# Adjusting the biaxial strain in the (10-10) plane to reach a set minimum direct gap in GaInO3 (R32)

To establish the biaxial strain in the (10-10) plane that gives GaInO3 (R32) a minimum direct gap of 1.577 eV (tolerance 0.006 eV), a series of PBEsol+D3(BJ) calculations was performed with GPAW 26.7.0. The crystal structures used in these calculations had previously been relaxed with PBE. Runs are available at -2.25, -1.5, -0.75 and 0 % and at no other settings.

An initial calculation at 0 % returned 1.451 eV. The result at the limiting setting was too low, which left a single direction open for the search. The value obtained with -1.5 % was 1.539 eV. A linear estimate based on the last two runs places the target near -2.15 %. We therefore calculated at -2.25 %, the closest available setting, and obtained 1.581 eV. The result is within the tolerance, and no further runs were needed. In total the search took three runs.